# Selecting from crystals with the rock-salt structure by volume per atom

To find a volume per atom of 16.84 Å³ within 0.40 Å³ among 14 crystals with the rock-salt structure, candidates are calculated one at a time with PBE in the unnamed code. The table gives the known mean atomic mass of each candidate.

| candidate | mean atomic mass (u) |
|---|---|
| LaH | 70.0 |
| SbP | 76.4 |
| FeO | 35.9 |
| LaN | 76.5 |
| GaAs | 72.3 |
| MoS | 64.0 |
| PtAs | 135.0 |
| NbC | 52.5 |
| RuBi | 155.0 |
| ZnSe | 72.2 |
| MoSe | 87.5 |
| ScW | 114.4 |
| NbSi | 60.5 |
| MgSb | 73.0 |

Since earlier results for crystals with the rock-salt structure show that a higher mean atomic mass mostly goes with a larger volume per atom, the choice follows this trend.

The first candidate, PtAs, gives 17.95 Å³.

The value exceeds the target, so ScW, with a lower mean atomic mass of 114.4 u, comes next and gives 20.75 Å³.

Against the rule of thumb, ScW moved the result away from the target. The mean atomic mass is evidently not the only factor, and the search goes on. A lower mean atomic mass should lower the result, so MoSe (87.5 u) is calculated next, giving 17.78 Å³.

A straight line through the last two results puts the target at a mean atomic mass of about 79.0 u. Of those left, LaN (76.5 u) comes nearest and gives 18.72 Å³.

LaN moved away from the target despite the rule of thumb, showing that the mean atomic mass does not decide alone. The search continues. A lower mean atomic mass should lower the result, so NbSi (60.5 u) is calculated next, giving 17.05 Å³.

The search therefore ends here, with this crystal as the one sought.